This section determines the pressure for which the Fermi velocity of AlNi (CsCl type) is 7.164 ×10⁵ m/s within 0.005 ×10⁵ m/s. All runs use r2SCAN in the unnamed code. Runs are available at 0, 1.5, 3 and 4.5 GPa and at no intermediate or further settings.

The run at 0 GPa is the first and gives 7.100 ×10⁵ m/s. With the first run at the edge of the range giving too low a value, the search could only move in one direction. 1.5 GPa was therefore used next and gave 7.132 ×10⁵ m/s. Drawing a straight line through the last two points puts the target near 3.0 GPa. The run at 3 GPa, the nearest available setting, gives 7.163 ×10⁵ m/s. This is sufficiently close to the target of 7.164 ×10⁵ m/s, so the search ends after three runs.

The table below records each of the runs described above in the sequence in which they were carried out.

| pressure (GPa) | mean Fermi velocity (×10⁵ m/s) |
|---|---|
| 0 | 7.100 |
| 1.5 | 7.132 |
| 3 | 7.163 |